We seek, among 10 crystals that contain oxygen, a crystal with a band gap of 1.89 eV. A deviation of 0.10 eV is accepted. Each candidate is calculated separately with PBE+D4, using CP2K. Before these calculations, all structures were relaxed with PBE.

The table gives the mean atomic mass of each candidate. These values are known in advance.

| candidate | structure | mean atomic mass (u) |
|---|---|---|
| Ba2GaAuO4 | P4/mmm | 75.67 |
| Mg2Zn3CdO6 | C2 | 37.76 |
| Cs2Na2Sb2O5 | Cm | 57.76 |
| AlGa2InO6 | Cm | 37.72 |
| Cu7AuO4 | C2/m | 58.82 |
| AlGaO3 | R-3 | 28.94 |
| Ga2O3 | C2/m | 37.49 |
| KCu7O4 | C2/m | 45.66 |
| TeO3 | R-3c | 43.90 |
| Al2O3 | R-3c | 20.39 |

The choice is guided by a trend. For crystals that contain oxygen, those with a higher mean atomic mass mostly show a smaller band gap. The starting candidate is AlGaO3. The value obtained is 3.69 eV. Too high. We move to a higher mean atomic mass and select KCu7O4, with 45.66 u. There the value is 0.71 eV. A straight line through the last two results puts the target at a mean atomic mass of about 39.04 u. Of the remaining candidates, Mg2Zn3CdO6 comes nearest, at 37.76 u. It gives 1.07 eV. The result lies below the target. We therefore turn to a crystal with a lower mean atomic mass: Ga2O3, at 37.49 u. Its value is 1.94 eV. The result matches the target of 1.89 eV. This crystal is the one sought.